Calculations with PET-OMat-S in UPET 0.3.1, one candidate at a time, are used to find which of 12 crystals that contain sulfur has an elastic constant C33 of 137 GPa, allowing 4 GPa. Earlier calculations already provide the mean nearest-neighbour distance of each candidate, listed in the table below.

| candidate | structure | mean nearest-neighbour distance (Å) |
|---|---|---|
| Mg6TeSeS4 | P3m1 | 2.502 |
| NaLaSn2S6 | P4/mmm | 2.718 |
| Be2HgTe2S | P3m1 | 2.363 |
| SrAg2S2 | I4_1/amd | 2.511 |
| MgPbSeS | P3m1 | 2.604 |
| GaTlSeS | P4/mmm | 2.790 |
| TaS4 | P4/mcc | 2.262 |
| VIn2CS | P-6m2 | 2.447 |
| Cd5TeSe2S2 | I-4m2 | 2.656 |
| ZnCuS2 | P-4m2 | 2.293 |
| Ga2S3 | R-3c | 2.418 |
| Be3Cd3TeS5 | P3m1 | 2.292 |

For crystals that contain sulfur, previous calculations show that those with a larger mean nearest-neighbour distance usually have a lower elastic constant C33, and the search makes use of this trend.

The first candidate is SrAg2S2, and its elastic constant C33 comes out at 103 GPa.

The value lies below the target. A smaller mean nearest-neighbour distance is needed, and Ga2S3, with 2.418 Å, gives 136 GPa.

This is within the tolerance of the target value, so this crystal is the answer.